At which biaxial strain in the (0001) plane does the in-plane stress of CaMn2As2 (P-3m1) reach -2.2 GPa, within 0.2 GPa? This question is answered by calculations with PBE in VASP. Each run must use one of the following settings: -2, -1, +1 and +2 %.

A first calculation is made at -1 %. The result is -1.1 GPa.

Because the current value is too high and more stretching needs more tensile stress, the setting is moved accordingly. The run at -2 % gives -2.3 GPa.

With this value the target of -2.2 GPa is met within the tolerance, and the search is finished.

An interpolation between the runs places the exact value of -2.2 GPa at about -1.92 %.